## Adjusting biaxial strain in its plane to reach a chosen maximum zone-centre phonon frequency without LO shift in WSeS (single layer)

This search varies the biaxial strain in its plane for WSeS (single layer). The target maximum zone-centre phonon frequency without LO shift is 430 cm⁻¹, within 1 cm⁻¹. Each run is a calculation with GFN1-xTB in tblite 0.8.0. Runs are possible only at -1.5, -0.75, 0, +0.75 and +1.5 %.

The first run, at 0 %, gives 422 cm⁻¹. The result lies below the target. A second run at -0.75 % is needed to find the direction. It gives 426 cm⁻¹. Drawing a straight line through the last two results points to about -1.50 %. The next run is at -1.5 %, the nearest possible. It gives 430 cm⁻¹. The target 430 cm⁻¹ is met within the tolerance. The search ends here.